The question is at which pressure the Grüneisen parameter of ZnCO3 (R-3c) reaches 1.23, within 0.01. I answered it with PBEsol calculations in VASP. The runs are limited to 0, 2.5, 5 and 10 GPa.

I started at 0 GPa. That gives 1.46.

My first run sat at the very end of the available settings. Its value came out too high. So the search can only move in one direction. I ran 2.5 GPa next. The result is 1.38.

From the last two runs, a linear estimate gives about 7.2 GPa. The closest available choice is 5 GPa. The result there is 1.32.

The linear estimate from the last two runs is about 8.8 GPa. I used 10 GPa, the closest setting, and got 1.23.

That is close enough to the target of 1.23, and I stopped there.